# Finding the strain along [010] under uniaxial stress that gives BaTiO3 (Amm2) a desired mean nearest-neighbour distance

We next determine the strain along [010] under uniaxial stress that gives BaTiO3 (Amm2) a mean nearest-neighbour distance of 2.0603 Å, within 0.0007 Å, through a series of MACE-MPA-0 calculations in MACE. Runs are available at 0, +1, +2 and +3 % and at no other settings.

Beginning at 0 %, we find 2.0702 Å.
Because the first run was already at a limit of the range and came out too high, the remaining choices all fall on one side. +2 % was next in line and produced 2.0602 Å.
The result falls within the tolerance, so this setting is the one we keep.